Dependence of the mean nearest-neighbour distance of Zr2I3Br3 (Pm) on pressure

At which pressure does Zr2I3Br3 (Pm) reach a mean nearest-neighbour distance of 2.727 Å, within 0.001 Å? This is determined by calculations with LDA in CP2K 2026.2. Calculations are available only at 0, 0.5, 1 and 1.5 GPa.

The first run, at 0 GPa, gives 2.738 Å.

1 GPa is chosen next. The value so far is too high, and pressure usually brings the atoms closer together. The run with 1 GPa gives 2.731 Å.

The last two runs, joined by a straight line, give an estimate of 1.57 GPa. At 1.5 GPa, the nearest setting available, the result is 2.727 Å.

The result matches 2.727 Å within the tolerance. The search ends after three runs.